The task: find the biaxial strain in the (001) plane at which the product of resistivity and mean free path of Pt (fcc) comes to 3.500 ×10⁻¹⁶ Ω m², within 0.005 ×10⁻¹⁶ Ω m². The runs use LDA in VASP. Each run must use one of the listed settings. These are -1.2, 0, +1.2 and +2.4 %.

At 0 %, the first run gives 3.404 ×10⁻¹⁶ Ω m². That is too low. One run does not show which way to go. So a second run follows at +2.4 %. It gives 3.503 ×10⁻¹⁶ Ω m². It meets the tolerance. In total the search took two runs. Exactly 3.500 ×10⁻¹⁶ Ω m² lies at about +2.33 %, interpolated between runs.